The task is to find the biaxial strain in the (110) plane at which Sc5In2N7 (I4/mmm) has a mean nearest-neighbour distance of 2.208 Å, to within 0.002 Å. Each run uses MACE-MPA-0 in MACE 0.3.16. Runs can only be done at -2, -1, 0, +1 and +2 %. Nothing in between is available.

At +1 %, the first calculation yields 2.249 Å. So far the result is too high. It is known that stretching a crystal usually moves its atoms apart. This points to −1 % as the next setting, and it gives 2.227 Å. Joining the last two results by a straight line gives about −2.7 % for the target. At −2 %, the nearest setting, the result is 2.208 Å. This meets the tolerance, which ends the search after three runs.